**Adjustment of biaxial strain in the (100) plane to reach a target density in In5As4P (Imm2)**

Calculations with r2SCAN in VASP are used to find the biaxial strain in the (100) plane at which the density of In5As4P (Imm2) comes to 5.33 g/cm³, to within 0.01 g/cm³. Calculations are available only at 0, +0.75, +1.5 and +2.25 %.

Starting at 0 %, the calculation gives 5.38 g/cm³. The value obtained so far is too high. Since stretching a crystal usually lowers its density, the next setting is +0.75 %, which gives 5.33 g/cm³. The value is thus close enough to the target of 5.33 g/cm³, and the search concludes.